# Locating the biaxial strain in the (0001) plane at which Al3Ga5Se8 (P3m1) attains a target mean nearest-neighbour distance

This search seeks the biaxial strain in the (0001) plane for which Al3Ga5Se8 (P3m1) has a mean nearest-neighbour distance of 2.4777 Å, with a tolerance of 0.0010 Å. Each run is a PBE+D3(BJ) calculation performed in GPAW 26.7.0. Calculations are available only at the following settings: 0, +1, +2 and +3 %.

The first run, at 0 %, gives 2.4682 Å.

The result up to this point is too low. Given that stretching a crystal usually moves its atoms apart, the setting +1 % is examined next. It gives 2.4776 Å.

The target of 2.4777 Å is thereby met within the tolerance, and the search stops here.